A target volume per atom among crystals that contain sulfur

We screen 11 crystals that contain sulfur for a volume per atom of 19.50 Å³, with a tolerance of 0.40 Å³. Each calculation uses r2SCAN in VASP 6.6.1 and treats a single candidate.

The following table gives the known mean atomic mass for all candidates.

| candidate | structure | mean atomic mass (u) |
|---|---|---|
| Mg2Cd2Te3S | Pmm2 | 86 |
| ScAgS2 | I-42d | 54 |
| Cd8Se5S3 | C2/m | 87 |
| Fe2S3 | R-3c | 42 |
| Ga2AgAuS4 | I-4 | 72 |
| Fe2TeS6 | P4_2/mnm | 48 |
| Zn3Hg2TeS4 | R3m | 85 |
| Pb4TeSeS2 | C2/m | 137 |
| Mg2Ge2Te3S3 | Cm | 67 |
| Mg2Cd2TeS3 | Pmmm | 62 |
| Mg4Te2SeS | P-42m | 58 |

Among crystals that contain sulfur, those with a higher mean atomic mass mostly have a larger volume per atom, according to earlier results. The search uses this trend.

We compute Mg2Cd2Te3S first and obtain 31.51 Å³. The result is too high. We therefore pick a crystal with a lower mean atomic mass: Fe2S3, at 42 u. It gives 13.69 Å³. This falls short of the target. The next candidate has a higher mean atomic mass. We choose Ga2AgAuS4, with 72 u, which yields 21.29 Å³. By a linear estimate, the target corresponds to a mean atomic mass of about 65 u. Mg2Ge2Te3S3, at 67 u, is the nearest remaining choice. It yields 25.96 Å³. Against the rule of thumb, Mg2Ge2Te3S3 increases the distance to the target. The mean atomic mass is thus not all that counts. Since the value is above the target, we try Fe2TeS6, with a lower mean atomic mass of 48 u. This gives 19.60 Å³. With this result inside the tolerance, the search identifies this crystal and stops.